The search covers 12 crystals of four elements, with the goal of a mean nearest-neighbour distance of 2.4757 Å to within 0.0200 Å. Candidates are calculated one by one with GFN1-xTB as implemented in tblite 0.8.0.

For all candidates, the mean atomic mass is available in advance, as shown below.

| candidate | structure | mean atomic mass (u) |
|---|---|---|
| Al2Ga2As3P | P-4m2 | 56.14 |
| Si3Ge2SnC2 | Pm | 46.53 |
| NbWMo2S8 | Cm | 60.43 |
| AlGa4As4N | R3m | 61.96 |
| Si3Ge4Sn2C | Cm | 62.42 |
| GaB4As2N3 | R3m | 30.48 |
| HfTi3CN3 | P4mm | 47.02 |
| NbWMoS6 | P1 | 62.78 |
| AlInAsP3 | P3m1 | 51.61 |
| Al2Ga4SbAs5 | Pm | 69.10 |
| TaMo3Se3S5 | Pm | 72.17 |
| AlGa2As2P | I-4m2 | 57.87 |

For crystals of four elements, earlier results show a general trend: where the mean atomic mass is higher, the mean nearest-neighbour distance is mostly larger. This trend guides the choice.

The first candidate is Si3Ge4Sn2C, whose mean nearest-neighbour distance comes out as 2.2847 Å.

Since the result is below the target, a crystal with a higher mean atomic mass is chosen next. This is TaMo3Se3S5, whose mean atomic mass is 72.17 u, and its result is 2.4755 Å.

This is close enough to the target of 2.4757 Å, and the search among the crystals ends here.